Which of the crystals that contain aluminium has the wanted density

Which of 14 crystals that contain aluminium has a density of 3.52 g/cm³, to within 0.20 g/cm³? The density is calculated with PBE in the unnamed code, one candidate at a time.

Each candidate's mean atomic mass is known beforehand. The values are as follows.

| candidate | mean atomic mass (u) |
|---|---|
| Al2B2As (P6/mmm) | 30 |
| AlSe3 (I4/mmm) | 66 |
| NbAl2F3 (I4/mmm) | 34 |
| Ta2AlN3 (P6/mmm) | 72 |
| AlAs5 (P4/mmm) | 67 |
| Al6NiPd5 (P4/mmm) | 63 |
| AlB3As4 (P3m1) | 45 |
| AlGa2Sb3 (R-3m) | 89 |
| Al5InAs6 (P31m) | 58 |
| AlCu2 (P-6m2) | 51 |
| AlNi3 (P6_3/mmc) | 51 |
| RbAl4H5 (I4/mmm) | 20 |
| AlBSb3P2 (Pmm2) | 66 |
| Al6CoRu5 (P4/mmm) | 61 |

Earlier results suggest a rule for crystals that contain aluminium. Those with a higher mean atomic mass mostly show a higher density, and the next candidate is picked accordingly.

Al2B2As is calculated first and gives 3.31 g/cm³.

Too low. The next candidate should have a higher mean atomic mass, so AlB3As4 (45 u) is tried. It gives 4.64 g/cm³.

Joining the last two points with a straight line gives a mean atomic mass near 32 u. NbAl2F3, with 34 u, is nearest among the rest and gives 3.80 g/cm³.

The search stops here without a result. The target was 3.52 g/cm³. Going by the rule and the values gathered, the mean atomic mass should lie between 30 u and 34 u, yet no candidate still to be tried falls within those bounds. Al2B2As came closest, at 3.31 g/cm³.